We look for a crystal among 9 crystals that contain oxygen with a minimum direct gap of 4.63 eV, to within 0.10 eV. Each run covers one candidate, with PBEsol0 in the unnamed plane-wave code. Before these calculations, all structures had been relaxed with PBE. The candidates and their known mean atomic masses are listed below.

| candidate | structure | mean atomic mass (u) |
|---|---|---|
| LaScAl2O6 | P2_1/c | 33.4 |
| ZrSn2Pb3O9 | P-3m1 | 72.9 |
| WMoO6 | P4mm | 47.0 |
| TaBi2PO8 | Cm | 63.2 |
| MgZn2WO6 | I4/m | 43.5 |
| Sc2SiGeO7 | Cm | 27.5 |
| NbVZnCdO7 | P1 | 39.4 |
| SrTi2PbO6 | Pmm2 | 48.7 |
| Y2SiGeO7 | Cm | 35.5 |

The choice is guided by earlier results for crystals that contain oxygen: there, a higher mean atomic mass mostly means a smaller minimum direct gap.

We start with SrTi2PbO6. Its minimum direct gap comes out as 4.97 eV.

Above target. The next candidate, TaBi2PO8, has a higher mean atomic mass of 63.2 u and gives 5.01 eV.

The result for TaBi2PO8 runs against the rule of thumb, showing that mean atomic mass is not the only factor. We continue. Since the value is too high, we pick ZrSn2Pb3O9, whose mean atomic mass is higher at 72.9 u. The result is 4.67 eV.

The target of 4.63 eV is met, and the search ends with this crystal.